# Setting the transverse strain of CoNi6Cu (P4/mmm) through the strain along [001] under uniaxial stress

The transverse strain of CoNi6Cu (P4/mmm) is to be brought to -0.6 %, within 0.1 %. The required strain along [001] under uniaxial stress is found by runs with MACE-MPA-0, done in MACE. The runs are limited to -1.6, -0.8, +0.8 and +1.6 %.

The search is started at +0.8 %. The result is -0.3 %.

+1.6 % is chosen next. The reason is that the current value is too high and a crystal that is stretched in one direction usually shrinks across it. The run at +1.6 % gives -0.6 %.

The tolerance is met, so no further runs are needed.